We determine the share of Li replaced by Na at which the lattice parameter a of Li3BrCl2 (Immm) reaches 3.98 Å within 0.02 Å, using PBEsol calculations in VASP 6.6.1. Calculations are available only at the following settings: 0, 16.7, 50, 83.3 and 100 %.

At 0 %, the initial calculation yields 3.66 Å. With the first result, obtained at the end of the range, lying below the target, the remaining candidates all lie on one side. 50 % follows and yields 3.89 Å.

A straight line through the last two runs reaches the target at about 70 %. The nearest available setting, 83.3 %, gives 3.97 Å. As this is within tolerance of the target value, no further runs are needed.

The table below lists every run in the sequence in which it was carried out.

| share replaced (%) | a (Å) |
|---|---|
| 0 | 3.66 |
| 50 | 3.89 |
| 83.3 | 3.97 |